We want the biaxial strain in the (0001) plane at which Nb2BiSbS4 (P-3m1) has a strain normal to the plane of -0.29 %, to within 0.03 %, and we find it with PET-OMat-S calculations in UPET. Results can be obtained for -1, -0.5, +0.5 and +1 % and nothing in between.

The first run, at +0.5 %, gives -0.16 %. With the current value too high, we can use a simple physical fact. A crystal that is stretched in a plane usually gets thinner across it. Following this, the search moves to +1 % and obtains -0.30 %. This is close enough to the target of -0.29 %, and the search stops. An interpolation between the runs suggests that exactly -0.29 % would come at about +0.964 %.